We look for a crystal among 12 crystals with the Heusler structure that contain aluminium with a Young's modulus of 120.70 GPa. A result within 6.00 GPa counts. Each candidate is calculated on its own with r2SCAN in the unnamed plane-wave code.

The table below lists the formation energy of each candidate. These values come from earlier calculations.

```
candidate  formation energy (eV/atom)
Al2CoRu                       −0.6507
AlGaNi2                       −0.5237
AlNi2W                        −0.1390
Al2CoCu                       −0.3332
Al2CuRh                       −0.6728
AlRu2Mo                       −0.3560
Li2TiAl                        0.0857
LiAl2Co                       −0.3203
Al2CoAg                       −0.0998
Al2CoAu                       −0.2594
Al2CoNi                       −0.6225
LiAl2Rh                       −0.7473
```

For crystals with the Heusler structure that contain aluminium, earlier results show that the formation energy and the Young's modulus mostly move in opposite ways. So a higher formation energy points to a lower Young's modulus. I chose candidates with this in mind. The search begins with AlNi2W. Its Young's modulus is 161.59 GPa. That value is too high. We move to a higher formation energy and take Li2TiAl, whose formation energy is 0.0857 eV/atom. The result is 118.22 GPa. The target is met by Li2TiAl, at 118.22 GPa. In total we made two runs.